**Finding the biaxial strain in the (11-20) plane at which BP (wurtzite) attains a chosen volume per atom**

I sought the biaxial strain in the (11-20) plane at which the volume per atom of BP (wurtzite) reaches 11.68 Å³ within 0.02 Å³, using LDA calculations in VASP. Calculations can be carried out only at the following settings: 0, +0.75, +1.5 and +2.25 %.

I started the search at +0.75 %, which gave 11.53 Å³. Given that stretching a crystal usually gives it more volume, and that the value so far was too low, the appropriate next setting was +1.5 %. At this setting I found 11.69 Å³. This is close enough to 11.68 Å³ to fall within the tolerance, so no further runs were needed.